At which biaxial strain in the (110) plane does the band gap of SiO2 (I-42d) attain 5.591 eV, within a tolerance of 0.020 eV? This question is addressed by PBEsol calculations in the unnamed code. The set of settings at which runs were possible comprises 0, +1.5, +3 and +4.5 % and no others.

An initial calculation at 0 % yields 5.814 eV. A result that is too high at the outermost setting leaves only one direction open. The subsequent run therefore used +1.5 %, for which the value was 5.707 eV. A linear estimate based on the last two runs places the target near +3.1 %. The closest available setting is +3 %, which yields 5.588 eV. The result agrees with the target of 5.591 eV within the tolerance, which concludes the search.